**Finding the wanted band gap among crystals that contain magnesium**

Which of 11 crystals that contain magnesium has a band gap of 3.199 eV, within 0.070 eV? We calculate the band gap for one candidate at a time with PBEsol in VASP. Earlier calculations give the formation energy for every candidate. These values are collected in the following table.

```
candidate    structure  formation energy (eV/atom)
Mg2SiSnP4          I-4                      -0.350
MgZnHg2S4         Pmm2                      -0.627
Mg3Ag2P2Te      P4/mmm                      -0.320
CaNdMg4          F-43m                      -0.086
Mg2ZnGeO4       P4/mmm                      -1.853
Mg6SnO7           R-3m                      -2.495
MgNb2O6         P2_1/c                      -2.816
Na4MgAu           I422                      -0.085
Mg14AlGa          Amm2                      -0.008
Mg5ZnS6         P4/mmm                      -1.328
Mg4Zn4Se3S5        R3m                      -1.016
```

The search is guided by earlier results for crystals that contain magnesium: where the formation energy is higher, the band gap is mostly smaller.

1. For CaNdMg4, the first candidate, the calculation gives 0.000 eV.
2. The result falls short of the target. We pick a crystal with a lower formation energy, MgNb2O6 at -2.816 eV/atom, and obtain 3.156 eV.

The search ends with this crystal, which meets the target after two runs.